### Which of the films that contain oxygen comes closest to the target electron affinity

Our aim was to identify, among 11 films that contain oxygen, a crystal with an electron affinity of 6.1 eV to within 0.2 eV. Each candidate's electron affinity was calculated in turn with HSE03 in the unnamed plane-wave code. The structures used here were relaxed beforehand with PBEsol. Earlier calculations have already given the band gap for every candidate, and these values are collected in the following table.

| candidate | crystal structure | film | band gap (eV) |
|---|---|---|---|
| HfO2(100) | P4_2/nmc | 7.1 Å | 5.07 |
| Ta2O5(010) | Cmmm | 19.5 Å | 2.10 |
| Li2NbBiO6(11-20) | R-3 | 10.4 Å | 2.03 |
| TiO2(110) | – | 10 Å, O at the surface | 2.65 |
| YNbO4(100) | P2_1 | 15.3 Å | 3.76 |
| SnO2(010) | Pbca | 4.8 Å | 3.70 |
| Y2Hf2O7(010) | C2/m | 9.4 Å | 4.76 |
| MgCdO2(10-10) | R-3m | 4.5 Å | 0.22 |
| AlBiO3(11-20) | R-3 | 7.6 Å | 3.62 |
| ScZnGaO4(11-20) | R3m | 6.5 Å | 4.10 |
| Li10V3Al5Co2O20(100) | – | 10 Å, Co at the surface | 0.38 |

Among films that contain oxygen, a larger band gap has generally gone together with a smaller electron affinity in earlier results, so the search was steered accordingly.

A first calculation, for YNbO4(100), yielded an electron affinity of 3.9 eV.

This is too low, so we turned next to a crystal with a smaller band gap, namely Li2NbBiO6(11-20), whose band gap is 2.03 eV. It gave 6.0 eV.

The search therefore stopped with this crystal as the one being looked for.